# Screening crystals of space group C2 for a set band gap

We search 13 crystals of space group C2 for a band gap of 1.642 eV, allowing 0.100 eV either way. One candidate at a time, the band gap is calculated with HSE06 in VASP. For the geometry, we relied on structures that had already been relaxed with r2SCAN.

The table below lists the mean atomic mass of each candidate, which is already known.

```
candidate,mean atomic mass (u)
CdAg2SnTe2Se2,107.5
Zn3CuSiSn3P8,55.7
Si3Ge5Sn2C10,40.2
Y2TaNbO8,48.3
CdCu2SnSe2S2,72.5
Al2In4Sb3As3,91.9
Mg2Hg2GePb3As8,109.0
W2Mo4Si3,92.9
Cu2Ag4AsPSe8,81.0
In2CdSe2S2,80.6
Cu5Au3O4,81.1
TiZnCu2Se2S2,57.8
Ni4WMo3O16,40.1
```

For crystals of space group C2, earlier results point to an opposite trend: a higher mean atomic mass mostly means a smaller band gap. That trend guides our choice.

1. Our first calculation is for In2CdSe2S2, with a result of 2.142 eV.
2. The result is above the target. We therefore move to a higher mean atomic mass and try Al2In4Sb3As3 (91.9 u), which gives 0.855 eV.
3. Joining the last two results with a straight line points to a mean atomic mass of about 85.0 u. Among the remaining crystals, Cu5Au3O4 is closest with 81.1 u. It yields 1.603 eV.

With that, this crystal meets the target of 1.642 eV, and no further candidates need checking.